This section locates the strain along [11-20] under uniaxial stress at which the calculated density of SrZn2Sb2 (P-3m1) equals 5.758 g/cm³, within 0.007 g/cm³. All runs use PBEsol in VASP. Only the settings -3, -1.5, 0, +1.5 and +3 % are admissible for the calculations.

The search begins at 0 %, with a result of 5.797 g/cm³. The value obtained so far is too high. It is known that stretching a crystal usually lowers its density, so the search moves to +3 % and obtains 5.740 g/cm³. Linear estimation from the two latest runs gives about +2.1 %. The nearest available setting is +1.5 %, which returns 5.762 g/cm³. This value falls inside the tolerance, which concludes the search.